We look for the biaxial strain in the (010) plane that brings the minimum direct gap of YAl2GaN4 (Cmmm) to 1.465 eV, to within 0.030 eV, calculating with PBE in VASP. The settings available for the runs were 0, +1.5, +3 and +4.5 %, and no others.

We start at 0 %, which gives 2.026 eV. Because the starting setting was already at the edge of the range, a result that is too high leaves the search with only one direction to move in. Trying +1.5 % next gives 1.839 eV. Going by a straight line through the last two runs, the target lies at about +4.5 %. So the next run is at +4.5 %, the nearest possible setting, which gives 1.471 eV. The result at +4.5 %, 1.471 eV, is close enough to 1.465 eV, and the search ends after three runs.